The target is a band gap of 4.371 eV for BaTiO3 (C222_1), with a tolerance of 0.005 eV. The setting varied is the strain along [001] under uniaxial stress. Each run uses PBEsol0 in VASP. Before these calculations, all structures were relaxed with PBE. Calculations are available only at 0, +0.5, +1 and +1.5 %.

At 0 %, the first run gives 4.338 eV.

The first run used an extreme setting. Its value was too low. Only settings on one side remain. The next run uses +0.5 %. It gives 4.369 eV. The result matches the target of 4.371 eV within the tolerance. No further run is needed.